**Selection among crystals that contain strontium by density**

To identify which of 11 crystals that contain strontium has a density of 5.11 g/cm³ within 0.10 g/cm³, we compute the density of individual candidates sequentially with PBE+U in SIESTA.

The candidates and their known mean atomic mass are listed as follows.

```
candidate          structure  mean atomic mass (u)
BaSrZr2O6               Amm2                    50
Sr2ZrTiO6              Fm-3m                    41
SrCaHf2O6             P4/mmm                    58
SrHfO3      cubic perovskite                    63
SrCaTi2O6               Imm2                    32
SrCaTi2O6             P4/mmm                    32
Sr3HfTi2O9            P4/mmm                    45
Sr2HfTiO6             P4/mmm                    50
SrTiO3      cubic perovskite                    37
Sr2TiPbO6               I4/m                    53
Sr2ZrHfO6               I4/m                    54
```

Earlier results for crystals that contain strontium show that those with a higher mean atomic mass mostly also have a higher density. This tendency guides the choice of candidates.

The first candidate is Sr2TiPbO6, with a calculated density of 6.24 g/cm³. The result being too high, the search proceeds to Sr2ZrTiO6, whose mean atomic mass of 41 u is lower. It returns 5.06 g/cm³. Accordingly, this is the crystal in question, and the search ends here.